Matching a wanted phonon-limited resistivity at 300 K among crystals that contain nitrogen

To find which of 13 crystals that contain nitrogen reaches a phonon-limited resistivity at 300 K of 22.8 μΩ cm, to within 0.9 μΩ cm, the candidates go through PBEsol calculations in the unnamed code one at a time. Earlier calculations give the Drude plasma energy of each candidate, as listed below.

```
candidate	structure	Drude plasma energy (eV)
ZrN	rock salt	8.9
Zr2HfCN2	P-3m1	6.8
Hf3N2	R-3m	3.2
MoN	WC type	7.8
Ti2CN	P-6m2	4.3
ZrTi2N3	P-3m1	7.1
Hf2TiCN2	P-3m1	5.9
HfTi3N2	Amm2	3.8
ZrTiN2	R3m	4.2
TiW2N3	P-6m2	4.2
Ta3MoN2	P3m1	5.3
Ti2NbC2N	I4mm	6.0
ZrTiCN	R3m	6.1
```

A pattern from earlier results for crystals that contain nitrogen helps here: those whose Drude plasma energy is higher mostly have a phonon-limited resistivity at 300 K that is lower.

1. The search starts with Hf3N2, whose phonon-limited resistivity at 300 K turns out to be 35.8 μΩ cm.
2. That is too high, so the next candidate should have a higher Drude plasma energy: Hf2TiCN2, at 5.9 eV. It gives 22.6 μΩ cm.

That is close enough to the target to end the search, after two runs, with this crystal.